Which biaxial strain in the (0001) plane gives Ti (hcp) a maximum zone-centre phonon frequency without LO shift of 111.4 cm⁻¹, within 0.5 cm⁻¹? Runs with MACE-MPA-0 in MACE 0.3.16 settle it. Runs can be done only at -1, -0.5, 0, +0.5 and +1 %.

At 0 %, the first result is 115.3 cm⁻¹. Too high. With a single point the direction is unknown, so we try -1 %, which gives 121.4 cm⁻¹. From a straight line through the last two points, the target lies at about +0.64 %. At +0.5 %, the nearest available setting, the run gives 113.2 cm⁻¹. A straight line through the last two runs reaches the target near +0.83 %. The nearest available setting is +1 %, which gives 111.7 cm⁻¹. That meets the target 111.4 cm⁻¹ within the tolerance. Search complete after four runs.

The table lists all runs described above in the order in which they were made.

```
strain (%)  max. phonon at Γ, no LO shift (cm⁻¹)
0                                          115.3
-1                                         121.4
0.5                                        113.2
1                                          111.7
```